This section describes a search for the share of As replaced by P that brings the mean nearest-neighbour distance of K2NaAlAs2 (Ibam) to 2.806 Å, within a tolerance of 0.003 Å. All runs used PET-OMat-S in UPET. The setting can take only the values 0, 25, 50, 75 and 100 %, and no other values were available for the calculations.

The first run, at 100 %, gives 2.801 Å.

Because the first run was made at an extreme setting and its value came out too low, the search can move in one direction only. With 75 %, the result is 2.814 Å. None of the settings reaches the target of 2.806 Å within the tolerance. It lies between the results for the neighbours 75 % and 100 %. Of these, 100 % is closer, giving 2.801 Å, and a straight line between the two results reaches the target at about 90 %.